At which biaxial strain in the (100) plane does the mean nearest-neighbour distance of W3MoSi6Ge2 (C2/m) reach 2.602 Å, within 0.004 Å? We answered this with calculations using PBE in VASP. The available runs are restricted to -3, -2, -1 and 0 %, and intermediate settings were not computed.

Starting at 0 %, we obtain 2.625 Å.

The value so far is too high, and since stretching a crystal usually moves its atoms apart, the next run moved to -2 %, which gave 2.592 Å.

By a linear estimate from the last two results the target lies near -1.4 %, so the next run was at -1 %, the closest available, giving 2.610 Å.

Between the neighbouring settings -2 % and -1 % the result crosses the target of 2.602 Å, but neither lies within the tolerance, so no available setting fits. Of the two, -1 % comes closest with 2.610 Å, and a linear estimate puts the target at about -1.4 %.